The aim is to find, among 10 crystals that contain aluminium, a crystal whose minimum direct gap is 2.63 eV within 0.07 eV. Each candidate is calculated in turn with HSE03 in the unnamed code. Before these calculations, all structures had been relaxed with r2SCAN.

The mean atomic mass of each candidate is already known:

| candidate | structure | mean atomic mass (u) |
|---|---|---|
| Y3AlN4 | Pm | 44 |
| Sc4AlBN6 | P3m1 | 25 |
| Zn3Al2SnO8 | Cm | 35 |
| AlIn3N4 | Pm | 53 |
| Sc2AlInO6 | R3 | 33 |
| Al2Cd3SnO8 | Cm | 46 |
| LiAlTe2 | P3m1 | 72 |
| Ga3AlN4 | Pm | 37 |
| Y4AlGaN6 | Cm | 45 |
| Sr2NbAlO6 | P4/mmm | 39 |

Earlier results for crystals that contain aluminium link mean atomic mass and minimum direct gap: where the mean atomic mass is higher, the minimum direct gap is mostly smaller. This rule guides the search.

Zn3Al2SnO8 comes first. Its minimum direct gap is 3.39 eV. Too high, so the search moves to a higher mean atomic mass. Y3AlN4, at 44 u, gives 2.62 eV. This crystal meets the target within the tolerance, which ends the search.